We look for an exciton binding energy of 1.21 eV, within 0.01 eV, among 9 crystals that contain zinc. Each candidate is calculated in turn with HSE06+BSE in VASP. The crystal structures were relaxed beforehand with HSE06, a different method from the one used for these values. The energy of the first bright exciton of each candidate is known from earlier calculations:

```
candidate,structure,first bright exciton (eV)
Mg5ZnO6,P-6m2,3.773
TiZn2GeO6,R3,3.950
V2Zn2O7,C2/m,2.950
ZnCN2,I-42d,4.478
ZnO2,Pa-3,3.583
TiZnO3,R3c,4.202
ZrTiZn2O6,R3,4.290
TiZn2SnO6,R3,4.068
HfTiZn2O6,R3,4.247
```

In previous results for crystals that contain zinc, the exciton binding energy is mostly smaller when the energy of the first bright exciton is higher. That trend guides which candidate to try. Candidate 1 is TiZn2GeO6. The calculation gives 0.82 eV. Below the target. Next is ZnO2, with an energy of the first bright exciton of 3.583 eV, which is lower. The calculation gives 1.06 eV. The result is too low. We move to a crystal with a lower energy of the first bright exciton, V2Zn2O7 (2.950 eV), which gives 1.21 eV. This crystal is the one that was looked for, so the search stops here.